The target is a density of 3.99 g/cm³ for SiGe (R-3m), with an accepted deviation of 0.01 g/cm³. The required biaxial strain in the (0001) plane is found from a series of Tersoff calculations in LAMMPS. Only the settings -1, -0.5, 0, +0.5 and +1 % are available for runs.

A first calculation at 0 % yields 3.93 g/cm³. Because stretching a crystal usually lowers its density and the current value is too low, -0.5 % is chosen for the next run. It yields 3.96 g/cm³. A straight line through the last two runs reaches the target at about -1.00 %. The nearest available setting, -1 %, is used next and gives 3.99 g/cm³. The target is thereby met within the tolerance, so no further runs are made.